Sc2AlGaO6 (Cm): minimum direct gap against biaxial strain in the (010) plane

The biaxial strain in the (010) plane is sought at which Sc2AlGaO6 (Cm) has a minimum direct gap of 3.25 eV, with a tolerance of 0.02 eV. Calculations with rSCAN in VASP decide the question. Before the calculations reported here, each structure was relaxed using PBE. Runs can be performed at -2.4, -1.2, 0, +1.2 and +2.4 %, and at no other setting.

The first run, at 0 %, gives 3.33 eV. The value exceeds the target, and the direction of the dependence is not yet known. A second run at +1.2 % gives 3.24 eV. The tolerance is met, and no further runs are needed. The search took two runs.